A crystal with an ionisation energy of 7.16 eV (tolerance 0.10 eV) is sought among 16 films with (110) faces that contain oxygen. Each candidate is calculated in turn, using PBE in VASP. For reference, the mean nearest-neighbour distance of each candidate, known from previous calculations, is tabulated here.

| candidate | crystal structure | film | mean nearest-neighbour distance (Å) |
|---|---|---|---|
| In2Ge2O7(110) | C2/m | 15.9 Å | 1.84 |
| TaAlO4(110) | I4_1md | 9.2 Å | 1.88 |
| BaO(110) | rock salt | 9.9 Å | 2.65 |
| In2Si2O7(110) | C2/m | 5.2 Å | 1.74 |
| MgZnO2(110) | P4/mmm | 6.4 Å | 2.13 |
| Lu2Si2O7(110) | C2/m | 15.9 Å | 1.74 |
| SnO2(110) | I-42d | 6.2 Å | 2.02 |
| Ba2CaMoO6(110) | Fm-3m | 12.0 Å | 2.13 |
| SiO2(110) | C222_1 | 8.8 Å | 1.61 |
| SiGeO4(110) | C222_1 | 15.2 Å | 1.65 |
| AgIO4(110) | I-42m | 11.1 Å | 1.90 |
| LaOF(110) | half-Heusler | 4.1 Å | 2.29 |
| Zr2Sn3O10(110) | – | 7 Å, Zr at the surface | 2.01 |
| Mg3ZnO4(110) | P4/mmm | 4.3 Å | 2.12 |
| Li2O(110) | antifluorite | 8.2 Å | 1.96 |
| SnSiO4(110) | I4_1/amd | 9.3 Å | 1.74 |

Earlier results for films with (110) faces that contain oxygen show that those with a larger mean nearest-neighbour distance mostly have a lower ionisation energy. This trend, which holds for films with (110) faces that contain oxygen, was used to guide the choice.

Starting with Ba2CaMoO6(110), an ionisation energy of 4.93 eV is obtained. Below target, hence a candidate with a smaller mean nearest-neighbour distance: In2Si2O7(110) (mean nearest-neighbour distance 1.74 Å) gives 7.22 eV. This result meets the target of 7.16 eV, so the crystal sought has been found, after two runs.